Determination of the share of S replaced by Se that gives Cd2HgS3 (P3m1) a prescribed lattice parameter c

The question considered here is at which share of S replaced by Se the lattice parameter c of Cd2HgS3 (P3m1) reaches 20.350 Å, to within 0.050 Å. It is answered by calculations with PBEsol in the unnamed plane-wave code. Calculations can be performed only at the following settings: 0, 16.7, 66.7, 83.3 and 100 %.

The first run, at 0 %, gives 20.216 Å. A value that is too low at the extreme setting used first confines the search to one side. Accordingly, the next run is made at 66.7 % and gives 20.847 Å. A linear estimate from the last two results places the target near 14 %. The run is therefore made at 16.7 %, the closest setting available, and yields 20.374 Å. This result agrees with the target of 20.350 Å within the tolerance, and the search ends after three runs.

The table below records each run in the sequence in which it was performed.

```
share replaced (%)	c (Å)
0	20.216
66.7	20.847
16.7	20.374
```